SrO2 (Cmcm): finding the right biaxial strain in the (001) plane for a target minimum direct gap

We want the minimum direct gap of SrO2 (Cmcm) at 2.90 eV, within 0.01 eV, and need the biaxial strain in the (001) plane that gets us there. Method: PBEsol, program: the unnamed code. The available settings are limited to -1, 0, +1 and +2 %, and the answer must be sought among these.

First run at 0 %: 2.95 eV. Above target. A second run at -1 % should show the direction. It gives 3.01 eV. A straight line through the last two runs hits the target at about +0.8 %. The nearest available setting is +1 %, which gives 2.90 eV. That is within the tolerance, so the search stops here after three runs.